The question is which of the 8 crystals of space group R-3c reaches a formation energy of −1.86 eV/atom within 0.05 eV/atom. Each candidate gets its own calculation with SevenNet-0 in SevenNet.

For all candidates the mean atomic mass is known in advance.

```
candidate  mean atomic mass (u)
LiOsO3                     49.0
Al2O3                      20.4
In2O3                      55.5
Zr3O                       72.4
GaInO3                     46.5
CuBiO3                     64.1
NiAu2Sn3                  134.8
Tl2O3                      91.4
```

Earlier results for crystals of space group R-3c show that a higher mean atomic mass mostly goes with a higher formation energy. This guides the choice among the candidates.

Zr3O goes first and gives −1.37 eV/atom.

Since this exceeds the target, the search moves to a lower mean atomic mass. In2O3 has 55.5 u and gives −1.60 eV/atom.

The linear estimate from the last two results is a mean atomic mass of about 36.4 u. Among the remaining candidates, GaInO3 is nearest, with 46.5 u. The result is −1.61 eV/atom.

That is too high. The next candidate has a lower mean atomic mass. It is Al2O3, at 20.4 u, and it gives −3.04 eV/atom.

Nothing was found in four runs. By the search rule and the results so far, the mean atomic mass of the wanted crystal lies between 20.4 u and 46.5 u. No candidate left to try falls there. The closest was GaInO3's, −1.61 eV/atom.